Here the aim was a minimum direct gap of 0.871 eV, within 0.020 eV, among 12 crystals of three elements. Each candidate was calculated in turn at the PBE+SOC level in GPAW 26.7.0. The crystal structures used here had previously been relaxed with PBE+D3(BJ).

Already known for all candidates, the mean atomic mass is shown below.

| candidate | structure | mean atomic mass (u) |
|---|---|---|
| HfSeS | P3m1 | 96.51 |
| WMoSe4 | P-6m2 | 99.28 |
| MoTeSe | P6_3mc | 100.84 |
| MoSeS | P-6m2 | 68.99 |
| SnSeS | P3m1 | 76.58 |
| ZrSeS | P3m1 | 67.42 |
| Sn3Se2S4 | P-3m1 | 71.37 |
| Zr2SeS3 | P3m1 | 59.60 |
| La2SeS2 | P-3m1 | 84.18 |
| WTeSe | P6_3mc | 130.14 |
| TiAsCl | P3m1 | 52.75 |
| Hf2SeS3 | P3m1 | 88.69 |

Among crystals of three elements, a higher mean atomic mass has mostly gone with a larger minimum direct gap in earlier results. The search was guided by this relation.

1. Starting with WTeSe, we obtain a minimum direct gap of 1.099 eV.
2. With the value above the target, we turned to MoTeSe, whose mean atomic mass is lower at 100.84 u, giving 1.209 eV.
3. This step, to MoTeSe, went against the rule of thumb, indicating that the mean atomic mass alone does not decide. The search was continued. Next, SnSeS was chosen for its lower mean atomic mass of 76.58 u, since the previous value was too high. It yields 1.162 eV.
4. Being too high, the value calls for a lower mean atomic mass. For TiAsCl, with 52.75 u, the result is 0.834 eV.
5. Assuming a linear relation between the last two points, the target corresponds to a mean atomic mass of roughly 55.44 u. Among the candidates left, Zr2SeS3 is closest at 59.60 u, and it yields 0.881 eV.

No other candidates were needed, because this crystal meets the target of 0.871 eV within the tolerance.